Worked example: the biaxial strain in the (001) plane at which Ti2Pt2SiGe (P-4m2) reaches a given mean nearest-neighbour distance

We wish to know the biaxial strain in the (001) plane at which the mean nearest-neighbour distance of Ti2Pt2SiGe (P-4m2) comes to 2.569 Å, give or take 0.001 Å. Calculations with PET-OMat-S, carried out in UPET 0.3.1, will settle the question. It should be borne in mind that the computations are limited to -1.6, -0.8, 0, +0.8 and +1.6 %.

The opening run is made at 0 %, and it returns 2.563 Å. It is known that stretching a crystal usually moves its atoms apart. With the present result too low, that points us towards +1.6 %, and the calculation there gives 2.575 Å. A straight line through the last two runs reaches the target at about +0.80 %. The nearest available setting is +0.8 %, which gives 2.569 Å. This meets the target of 2.569 Å within the tolerance, and the search ends after three runs.